The question is which strain along [1-100] under uniaxial stress gives SiGe3 (P3m1) a mean nearest-neighbour distance of 2.4571 Å, to within 0.0010 Å. I answered it with PBE calculations in CP2K. Runs are only available at -2.4, -1.2, 0, +1.2 and +2.4 %.

The first run, at 0 %, gives 2.4535 Å. Stretching a crystal usually moves its atoms apart. With the current value too low, that points to +1.2 %, and the run there gives 2.4568 Å. That is within the tolerance, so the search stops here.